This section determines, by LDA calculations in SIESTA, the strain along [001] under uniaxial stress for which the volume per atom of Ni3PtSi2Ge2 (Pm) is 13.172 Å³, within 0.006 Å³. Calculations can be carried out only at the following settings: 0, +1, +2 and +3 %.

Starting at 0 %, the calculation gives 13.044 Å³. At this stage the result was too low. It is known that stretching a crystal usually gives it more volume. Accordingly, the search moved to +2 %, where the calculated value was 13.129 Å³.

A linear estimate from the last two runs places the target near +3.0 %. The closest available setting is +3 %, which gives 13.171 Å³. This satisfies the tolerance. In total the search comprised three runs.